The task is to identify which of 10 crystals that contain tellurium has a volume per atom of 28.160 Å³ within 0.400 Å³. Candidates are calculated one after another with PET-OMAD-S, using UPET. Known values of the mean atomic mass are collected for every candidate in the table below.

```json
[
  {"candidate": "Ag2Te (Cmce)", "mean atomic mass (u)": 114.4},
  {"candidate": "Ge3TeSeS (Cm)", "mean atomic mass (u)": 76.1},
  {"candidate": "Pb5TeSe2S2 (Amm2)", "mean atomic mass (u)": 138.6},
  {"candidate": "BiTe3 (R3m)", "mean atomic mass (u)": 147.9},
  {"candidate": "Mg2CdHgTe4 (P3m1)", "mean atomic mass (u)": 109.0},
  {"candidate": "SrLi4TeC (R3m)", "mean atomic mass (u)": 36.4},
  {"candidate": "GaIn2Te2Se (P3m1)", "mean atomic mass (u)": 105.6},
  {"candidate": "PdTe (rock salt)", "mean atomic mass (u)": 117.0},
  {"candidate": "ZnHgTeSe (P3m1)", "mean atomic mass (u)": 118.1},
  {"candidate": "Zn7CdTe2S6 (P3m1)", "mean atomic mass (u)": 63.6}
]
```

The choice of the next candidate was guided by earlier results for crystals that contain tellurium, according to which the volume per atom mostly rises with the mean atomic mass.

1. For Ge3TeSeS, the first candidate, the volume per atom is calculated to be 22.658 Å³.
2. A crystal with a higher mean atomic mass is required because the result lies below the target. Ag2Te, with a mean atomic mass of 114.4 u, is calculated next and gives 22.845 Å³.
3. Since the value is too low, the search moves to a higher mean atomic mass. For BiTe3, with 147.9 u, 30.861 Å³ is obtained.
4. A linear estimate from the two most recent results points to a mean atomic mass of about 136.6 u. The nearest remaining candidate is Pb5TeSe2S2, with 138.6 u, for which 28.536 Å³ is obtained.

This is within the tolerance of the target, 28.160 Å³, and this crystal is therefore identified as the one sought. The search ended after four runs.